Finding the biaxial strain in the (0001) plane at which InAgO2 (R-3m) reaches a target phonon-limited electron mobility at 300 K

The question addressed is which biaxial strain in the (0001) plane gives InAgO2 (R-3m) a phonon-limited electron mobility at 300 K of 319 cm²/(V s) to within 4 cm²/(V s). The answer comes from a series of PBEsol calculations in Quantum ESPRESSO. Mobilities combine HSE06 bands (VASP) with GGA electron–phonon couplings (Quantum ESPRESSO). Runs are possible only at the following settings: 0, +1.5, +3 and +4.5 %.

A first calculation at +3 % yields 286 cm²/(V s). The value lies below the target. Since one run alone does not reveal the direction, a second run is made at +4.5 %, which gives 255 cm²/(V s).

Drawing a straight line through the two most recent results puts the target near +1.4 %, so the next run uses the closest available setting, +1.5 %, and obtains 316 cm²/(V s). This meets the target within the allowed tolerance, and the search ends with three runs in total.